# Screening of films that contain lead for a chosen minimum direct gap

Using the unnamed code with PBEsol, the minimum direct gap was computed candidate by candidate to find which of 10 films that contain lead comes to 1.540 eV within 0.060 eV.

Earlier calculations provide the mean nearest-neighbour distance of each candidate, as given in the table below.

```
candidate         crystal structure                    film  mean nearest-neighbour distance (Å)
Pb5Te3Se2(11-20)               R-3m                   8.9 Å                                2.947
PbSe(001)                         –  9 Å, Pb at the surface                                2.960
Pb3O4(100)                     Pbam                  10.2 Å                                2.223
SiGe2Pb(11-20)                 P3m1                   8.3 Å                                2.469
Ge2PbSe3(001)                     –  9 Å, Ge at the surface                                2.800
MgSn2Pb2Se5(010)               Imm2                  12.0 Å                                2.763
WPbO4(001)                   I4_1/a                   9.0 Å                                1.913
Pb2SeS(110)                    P2/m                   3.7 Å                                2.673
Ti3Pb2O8(110)                  C2/m                  16.0 Å                                1.957
GeSnPb3C3(11-20)               P3m1                   3.9 Å                                2.200
```

For films that contain lead, earlier results indicate that the minimum direct gap is mostly smaller where the mean nearest-neighbour distance is larger. This relation was used to choose candidates.

For Ge2PbSe3(001), the first candidate, the result is 0.605 eV.

Since the value falls short, a candidate with a smaller mean nearest-neighbour distance comes next. That is SiGe2Pb(11-20) (2.469 Å), which gives 0.557 eV.

This step, to SiGe2Pb(11-20), took the result away from the target despite the rule of thumb, and the mean nearest-neighbour distance is therefore not all that matters. Since the value is below the target, the next choice is WPbO4(001), whose mean nearest-neighbour distance is smaller at 1.913 Å. The result is 3.228 eV.

Next, Pb3O4(100) is chosen, since its mean nearest-neighbour distance of 2.223 Å lies nearest to 2.264 Å, where a straight line through the last two results meets the target. It gives 1.506 eV.

This matches 1.540 eV within the tolerance, and the search ends with this crystal.